Which shear strain between [100] and [010] gives Fe2CoNiB4 (Pm) a mean nearest-neighbour distance of 1.950 Å, to within 0.001 Å? This is determined by calculations with PBEsol in VASP. Only the settings 0, +1.2, +2.4 and +3.6 % are available for runs.

At +2.4 %, the result is 1.940 Å. This is under the target. A second point is needed to see which way to move, so the next run is at +3.6 %: 1.934 Å. A straight line through the last two runs reaches the target at about +0.4 %. The nearest available setting is 0 %, which gives 1.950 Å. This is within the tolerance, and the search ends after three runs.